For SiGe13 (R3m), we want the biaxial strain in the (10-10) plane at which its density equals 4.891 g/cm³ within 0.020 g/cm³. Runs with PBEsol in the unnamed code settle this. Calculations were possible only at -3, -1.5, 0, +1.5 and +3 %.

At 0 %, the first calculation gives 5.103 g/cm³.

The value so far is too high. Since stretching a crystal usually lowers its density, the next setting should lie on the side that corrects this, so we try +1.5 %, which gives 4.993 g/cm³.

A linear estimate from the last two runs puts the target near +2.9 %, so we run at +3 %, the closest setting available, and get 4.883 g/cm³.

That is close enough to the target of 4.891 g/cm³, and the search stops after three runs.